The question was at which strain along [001] under uniaxial stress the volume per atom of Zr2N2O (P1) reached 13.124 Å³, within 0.010 Å³. We answered it with CHGNet 0.3.0 calculations in the chgnet package. We could run the calculations at -4.5, -3, -1.5 and 0 % and at no other settings.

A first run at 0 % came out at 13.200 Å³. So far the result was too high. It is known that stretching a crystal usually gives it more volume. That pointed to −3 % as the next setting. The run gave 13.035 Å³.

A linear estimate put the target at about −1.4 %. The next run used −1.5 %, the nearest setting. Result: 13.118 Å³. The result was close enough to the target of 13.124 Å³. The search ended after three runs.